We looked for the share of Cd replaced by Mg that brings the band gap of Cd6Te5Se (Cm) to 2.02 eV, with a tolerance of 0.09 eV, using r2SCAN in GPAW. The structures we used were relaxed beforehand with a different method, PBEsol. Only the settings 0, 33.3, 50, 83.3 and 100 % were possible for the runs.

The first run, at 33.3 %, gives 1.58 eV.

Since this is too low and we do not yet know which way the value changes, we also ran 50 %, which gives 2.04 eV.

This meets the target of 2.02 eV within the tolerance, which ends the search.